We ask at which biaxial strain in the (010) plane the net spin moment per atom of GaFe4Os2Sn (Amm2) reaches 1.09 μB, within 0.01 μB. We answer this with rVV10 calculations in VASP 6.6.1. We used structures relaxed previously with PBEsol. Calculations are available only at -2.4, -1.2, 0, +1.2 and +2.4 %.

Our first run uses 0 % and returns 1.14 μB.

This value is too high. One run does not show the direction, so we try -2.4 %. It gives 1.10 μB. With this result inside the tolerance, the search stops.